## Search over strain along [010] under uniaxial stress for a wanted transverse strain of ZrHfCo4Si4 (Cmmm)

Calculations with PBE in VASP determine the strain along [010] under uniaxial stress that brings the transverse strain of ZrHfCo4Si4 (Cmmm) to -0.405 % within 0.090 %. Runs are possible only at -3, -1.5, +1.5 and +3 %.

At -3 % the value is 0.995 %.

The result is too high, and a crystal that is stretched in one direction usually shrinks across it. The search therefore continues with +1.5 %, giving -0.409 %.

That matches -0.405 % within tolerance, and the search stops here, after two runs.